This entry seeks the share of La replaced by Y at which LaCd (CsCl type) has a density of states near the Fermi level of 0.73 states/eV per atom. A deviation of 0.02 states/eV per atom is accepted. The runs use SCAN in VASP 6.6.1. The structures used here come from an earlier relaxation with r2SCAN. Runs are available only at the following settings: 0, 33.3, 66.7 and 100 %.

Run one is at 0 %. It gives 1.04 states/eV per atom.

The first setting tried was the outermost one available. The value it produced was too high. Only one direction is left open. The next run uses 33.3 % and returns 0.95 states/eV per atom.

More of the same change is needed. At 100 % the value is 0.74 states/eV per atom.

The result matches the target of 0.73 states/eV per atom within the tolerance. The search stops after three runs.

Table of runs, in order of calculation:

| share replaced (%) | DOS within 0.4 eV of the Fermi level (states/eV per atom) |
|---|---|
| 0 | 1.04 |
| 33.3 | 0.95 |
| 100 | 0.74 |